The question for ScIn3O6 (R3) is at which share of In replaced by Al its band gap reaches 5.270 eV, within 0.200 eV. We answer it with HSE06 calculations in VASP 6.6.1. The crystal structures had been relaxed beforehand with PBEsol. Keep in mind that the calculations can only be done at 0, 33.3, 66.7 and 100 %.

At 33.3 %, the first result is 4.368 eV. This falls short of the target, but from one run the direction is unclear. A run at 66.7 % gives 5.241 eV. That result is within the tolerance, which wraps up the search after two runs.